Which of 10 crystals of two elements reaches a mean nearest-neighbour distance of 2.2710 Å, within 0.0300 Å? To answer this, the mean nearest-neighbour distance is calculated with r2SCAN in VASP 6.6.1, one candidate after another. Each candidate's mean atomic mass is available beforehand and is given in the following table.

```
candidate,mean atomic mass (u)
LiO (C2/m),11
GaPt (P2_13),132
ZnS (P6_3/mmc),49
InBr (CsCl type),97
AlPd (CsCl type),67
Ru2B3 (P6_3/mmc),47
Ge2Sn (C2/m),88
RhRu3 (Pmm2),102
ZrSe2 (Pca2_1),83
CuAg3 (P6_3/mmc),97
```

The choice of candidates is guided by earlier results for crystals of two elements, in which the mean nearest-neighbour distance is mostly larger where the mean atomic mass is higher. Starting with ZrSe2, the calculation gives a mean nearest-neighbour distance of 2.6563 Å. With the value too high, the next choice is ZnS, which has a lower mean atomic mass of 49 u and gives 2.2788 Å. This is accordingly the crystal that the search set out to find.